We look among 12 crystals of space group P-4m2 for one with a band gap of 1.845 eV, to within 0.100 eV. Each candidate is calculated separately with PBE in GPAW.

The table below lists the mean nearest-neighbour distance of each candidate, taken from earlier calculations.

| candidate | mean nearest-neighbour distance (Å) |
|---|---|
| Ca2MgGe2Pb | 3.01 |
| CuAgCl2 | 2.43 |
| Zr2HfMoO8 | 2.10 |
| ScTaO4 | 2.02 |
| ZrSiO4 | 1.88 |
| NbV5Ga2 | 2.44 |
| Ga6BiSbAs4 | 2.56 |
| GePb3 | 2.87 |
| ZrHfSi4Sn2O16 | 1.73 |
| MoSiC2 | 1.95 |
| B2AsN | 1.79 |
| SiSnC2 | 2.00 |

For crystals of space group P-4m2, previous results indicate that the band gap mostly falls as the mean nearest-neighbour distance rises: a larger mean nearest-neighbour distance tends to mean a smaller band gap. The choice of candidate follows this trend.

The first candidate is Ga6BiSbAs4, and its band gap comes out at 0.000 eV.

That is below the target, so the next candidate should have a smaller mean nearest-neighbour distance: ZrSiO4, whose mean nearest-neighbour distance is 1.88 Å. It gives 2.095 eV.

The last two results, joined by a straight line, indicate a mean nearest-neighbour distance of about 1.96 Å. The next candidate is therefore MoSiC2, whose mean nearest-neighbour distance of 1.95 Å is closest, and the calculation gives 0.000 eV.

Based on the results so far and the rule used to guide the search, the crystal we want should have a mean nearest-neighbour distance between 1.88 Å and 1.95 Å. None of the remaining untried candidates falls in that range. The closest result was that of ZrSiO4, at 2.095 eV.